### The minimum direct gap of crystals of two elements and the search for a target value

Which of 11 crystals of two elements has a minimum direct gap of 2.675 eV, within 0.200 eV? To answer this, candidates are calculated one after another with OFR2 in VASP. Values of mean nearest-neighbour distance from earlier calculations are collected for all candidates in the following table.

| candidate | structure | mean nearest-neighbour distance (Å) |
|---|---|---|
| Al2O3 | R-3c | 1.86 |
| BAs | R-3m | 1.91 |
| CdSe | zinc blende | 2.64 |
| La2O3 | P-3m1 | 2.42 |
| TeO3 | R-3c | 1.94 |
| CdS | P6_3mc | 2.53 |
| La2S3 | P-3m1 | 2.85 |
| HfO2 | Pca2_1 | 2.05 |
| CdSe | wurtzite | 2.64 |
| Rb2O | rutile | 2.77 |
| Li2O | antifluorite | 1.98 |

Earlier results for crystals of two elements show that those with a larger mean nearest-neighbour distance mostly have a smaller minimum direct gap. This was used to guide the choice of the next candidate. Starting with HfO2, the calculated minimum direct gap is 4.672 eV. Too high, so a crystal with a larger mean nearest-neighbour distance is tried: La2O3, at 2.42 Å, which gives 3.956 eV. Since the value is too high, the next candidate is CdSe (wurtzite), with a larger mean nearest-neighbour distance of 2.64 Å. Its result is 0.809 eV. From a straight line through the last two results, the target should lie at a mean nearest-neighbour distance of about 2.51 Å. CdS, at 2.53 Å, is the nearest of those left and gives 1.196 eV. To reach the target of 2.675 eV, the search rule and the values obtained so far call for a mean nearest-neighbour distance in the range 2.42 Å to 2.53 Å. The untried candidates all lie outside this range, and for this reason no further runs were made. The best result remains that of La2O3, 3.956 eV.